**Exercise: screening crystals that contain nitrogen for a chosen effective hole mass**

I look among 13 crystals that contain nitrogen for one with an effective hole mass of 0.33 mₑ, within 0.04 mₑ. Each candidate is calculated separately with PBEsol in CP2K. For the structures themselves I relied on a prior relaxation with r2SCAN. Earlier calculations give the band gap for each candidate, as listed here.

<table>
<tr><th>candidate</th><th>band gap (eV)</th></tr>
<tr><td>Hf3Si3N8 (P-6)</td><td>2.21</td></tr>
<tr><td>NaAsNF (R3m)</td><td>1.32</td></tr>
<tr><td>Y5GaN6 (Amm2)</td><td>0.66</td></tr>
<tr><td>Si2SnN4 (Imma)</td><td>1.78</td></tr>
<tr><td>MgZrN2 (P3m1)</td><td>2.20</td></tr>
<tr><td>La2Lu2N3F3 (Pm)</td><td>1.08</td></tr>
<tr><td>ZnAl2SnN4 (Pm)</td><td>0.95</td></tr>
<tr><td>Hf3Ge3N8 (P-6)</td><td>1.52</td></tr>
<tr><td>Zr3Hf3SN6O2 (Cm)</td><td>1.26</td></tr>
<tr><td>Ge3Sn3N8 (R-3m)</td><td>0.59</td></tr>
<tr><td>Hf2SN2 (P-3m1)</td><td>0.83</td></tr>
<tr><td>Sc5GaN6 (Amm2)</td><td>0.70</td></tr>
<tr><td>LaZrNO2 (I2_12_12_1)</td><td>2.12</td></tr>
</table>

In earlier results for crystals that contain nitrogen, the band gap and the effective hole mass mostly rise together: a larger band gap usually means a larger effective hole mass. I let this guide the search.

The first candidate is Si2SnN4, and its effective hole mass comes out as 0.66 mₑ. I need a lower value, so I go to a crystal with a smaller band gap. For Hf3Ge3N8, with 1.52 eV, I get 1.26 mₑ. The result for Hf3Ge3N8 moved away from the target, against the rule of thumb, so band gap is not all that counts. I continue the search. Since the value is too high, I move to Hf2SN2, whose band gap is smaller at 0.83 eV. The result is 0.40 mₑ. From a linear estimate through the last two results, I expect the target near a band gap of 0.77 eV. The closest remaining candidate is Sc5GaN6, at 0.70 eV. It yields 0.36 mₑ. So this crystal is the one I wanted, and I stop here.